### Matching a set band gap within crystals of four elements

The search covers 15 crystals of four elements and seeks a band gap of 2.782 eV, within 0.200 eV, using LDA in Quantum ESPRESSO for one candidate after another. The geometries rest on a prior relaxation with PBEsol, a different method from the one used for the values.

The candidates and their known mean atomic masses are as follows.

| candidate | structure | mean atomic mass (u) |
|---|---|---|
| Ta2NbCN2 | Amm2 | 82 |
| Y2GaInS6 | P-6m2 | 55 |
| Si2GeSn3N8 | Pm | 43 |
| Hf2TaNbN4 | Pmm2 | 86 |
| SrSc2HfO6 | R32 | 45 |
| Ca2ZrSnO6 | Pmm2 | 39 |
| Li3Al2GaO6 | C2/m | 20 |
| CuAgPdGe | F-43m | 88 |
| TiTaCo2Si2 | Pmn2_1 | 67 |
| Li2TaNbO6 | R3 | 38 |
| HfV2PbO6 | Fm-3m | 58 |
| SrSc2SnO6 | R32 | 39 |
| Zn2AuIrGe2 | R3m | 111 |
| Al2GaB3N6 | P31m | 20 |
| RuWMoO9 | P4mm | 44 |

In earlier results for crystals of four elements, the band gap is mostly smaller when the mean atomic mass is higher. The candidates are chosen with this in mind. RuWMoO9 comes first and gives 0.000 eV. Too low. A candidate with a lower mean atomic mass follows, namely Li3Al2GaO6 at 20 u, and yields 5.196 eV. By a linear estimate, the target corresponds to a mean atomic mass of about 31 u. Of the candidates left, Li2TaNbO6 with 38 u comes closest and returns 3.471 eV. That is too high, so the next candidate has a higher mean atomic mass: Si2GeSn3N8, with a mean atomic mass of 43 u. It gives 1.229 eV. The value is too low, so Ca2ZrSnO6, with a lower mean atomic mass of 39 u, comes next and gives 2.584 eV. With this match, the search concludes after five runs.